Step by step: setting the strain normal to the plane of CoRuSn2 (P2_1) with the biaxial strain in the (010) plane

We look for the biaxial strain in the (010) plane at which CoRuSn2 (P2_1) has a strain normal to the plane of -0.430 %. A result within 0.090 % of this counts as a match. All runs use PBE in Quantum ESPRESSO 7.5. Only the following settings are open to us for calculations: -1, -0.5, +0.5 and +1 %. Any answer must come from one of these.

The search starts at -1 %, where the result is 0.939 %. At this point the result is too high. Here a basic fact helps us: a crystal that is stretched in a plane usually gets thinner across it. Following it, we choose -0.5 % for the next run and obtain 0.464 %. A linear estimate from the last two runs puts the target at about +0.44 %. The nearest setting we can use is +0.5 %, which gives -0.452 %. This is within the tolerance, so we stop. In total the search needed three runs.